Using r2SCAN in VASP 6.6.1, the basal-plane phonon-limited hole mobility at 300 K was calculated for one candidate at a time, to find which of 13 crystals of two elements reaches 201.57 cm²/(V s), within 40.00 cm²/(V s). Mobilities combine HSE06 bands (VASP) with GGA electron–phonon couplings (Quantum ESPRESSO). Below, each candidate is listed with its band gap as found in earlier calculations.

\begin{tabular}{lrr}
\hline
candidate & structure & band gap (eV) \\
\hline
AlP & P4\_2/mnm & 2.2 \\
MgTe & wurtzite & 3.2 \\
ScN & P6\_3/mmc & 0.8 \\
CdSe & wurtzite & 1.1 \\
Si7Sn & P-4m2 & 0.5 \\
MgTe & NiAs type & 1.4 \\
AlN & P4\_2/mnm & 4.5 \\
ZnS & wurtzite & 2.8 \\
AlAs & P4\_2/mnm & 1.8 \\
SiTe2 & I-42d & 1.4 \\
SiS2 & I-42d & 3.5 \\
Si5Ge & I-4m2 & 0.7 \\
AlN & wurtzite & 4.9 \\
\hline
\end{tabular}

For crystals of two elements, previous calculations suggest a simple rule: where the band gap is larger, the basal-plane phonon-limited hole mobility at 300 K is mostly lower. The next candidate is picked accordingly.

First in line is SiTe2. Its basal-plane phonon-limited hole mobility at 300 K is 157.47 cm²/(V s). Since the value is too low, the next candidate should have a smaller band gap. That is ScN, at 0.8 eV, and it yields 216.96 cm²/(V s). The search is finished: this is the crystal that was sought, found after two runs.